We want to know at which pressure the lattice parameter c of Ge3SnS4 (Pmmm) reaches 7.7887 Å, within 0.0040 Å. We answer this with r2SCAN calculations in VASP. Runs are available at 0, 0.5, 1 and 1.5 GPa and at no other settings.

The search opens with a run at 1.5 GPa, which gives 7.7391 Å. The value obtained so far is too low. Since pressure usually shortens the lattice parameters, the next run uses 0.5 GPa, which gives 7.7777 Å. Drawing a straight line through the last two points puts the target near 0.22 GPa. We run the closest available setting, 0 GPa, and obtain 7.7967 Å. We therefore have to stop without a setting that meets the target. The results for 0 GPa and 0.5 GPa bracket the target of 7.7887 Å, but both miss the tolerance. 0 GPa comes closest, giving 7.7967 Å. A straight line between the two results crosses the target at about 0.21 GPa.